This memo sets out a search among 10 crystals that contain sulfur for a maximum zone-centre phonon frequency without LO shift of 280.54 cm⁻¹ within 9.00 cm⁻¹, calculating one candidate at a time with PET-OMat-S in UPET. Each candidate's mean atomic mass is known in advance, as shown here.

```
candidate          mean atomic mass (u)
CaTi2S4 (Imma)                     37.7
CdCoC2S6 (R-3)                     38.8
CdPb2S3 (Immm)                    103.8
NiSeS (P2_1/c)                     56.6
ZnHgS2 (R3m)                       82.5
Ga2CS (P6_3/mmc)                   45.9
Cu4AgS4 (P-3m1)                    54.5
Mg3Cd3SeS5 (P3m1)                  54.1
TiNbS4 (P2_1/c)                    44.8
GePbTeS (R3m)                     109.9
```

Past results for crystals that contain sulfur suggest that a higher mean atomic mass mostly means a lower maximum zone-centre phonon frequency without LO shift, and this is used to guide the search. The first candidate is Cu4AgS4, with a maximum zone-centre phonon frequency without LO shift of 427.85 cm⁻¹. Since the value is too high, the search moves to a higher mean atomic mass and takes ZnHgS2 (82.5 u), which yields 306.31 cm⁻¹. Being too high, this points towards a higher mean atomic mass. The candidate CdPb2S3, with a mean atomic mass of 103.8 u, gives 218.94 cm⁻¹. Search closed after three runs. On the results to date and the rule used to guide the search, the required crystal should have a mean atomic mass between 82.5 u and 103.8 u. None of the candidates not yet tried falls within that range. The nearest result was that of ZnHgS2, at 306.31 cm⁻¹.